### The maximum zone-centre phonon frequency without LO shift of crystals that contain barium: a screening study

Which of 12 crystals that contain barium has a maximum zone-centre phonon frequency without LO shift of 808 cm⁻¹, within 20 cm⁻¹? The maximum zone-centre phonon frequency without LO shift is calculated with PET-OMAD-S+D3(BJ) in UPET, one candidate at a time.

Values of volume per atom for all candidates are available from previous calculations:

```
candidate          structure  volume per atom (Å³)
BaTi2PbO6              Fm-3m                  12.1
K2BaS2                 P-3m1                  30.2
BaSrTi2O6              Fm-3m                  11.9
CsRbBa2Cl6            P4/mmm                  40.2
BaO                 P6_3/mmc                  23.8
BaAlSiH                 P3m1                  19.5
BaCdCl2F2               R-3m                  22.9
BaSn2PbO6               Amm2                  13.6
BaTiO3      cubic perovskite                  12.3
BaHfS3                  P4mm                  23.5
BaNa2S2                P-3m1                  25.3
BaHgCl2F2               R-3m                  23.8
```

The choice of candidates follows a trend seen in earlier results for crystals that contain barium, where a larger volume per atom mostly goes with a lower maximum zone-centre phonon frequency without LO shift.

The search starts with CsRbBa2Cl6, which gives 261 cm⁻¹.

With the result too low, the search turns to a smaller volume per atom. BaO, with 23.8 Å³, gives 278 cm⁻¹.

The result is too low. The next candidate, BaSrTi2O6, has a smaller volume per atom (11.9 Å³) and gives 800 cm⁻¹.

This lies inside the tolerance, which identifies this crystal as the one sought.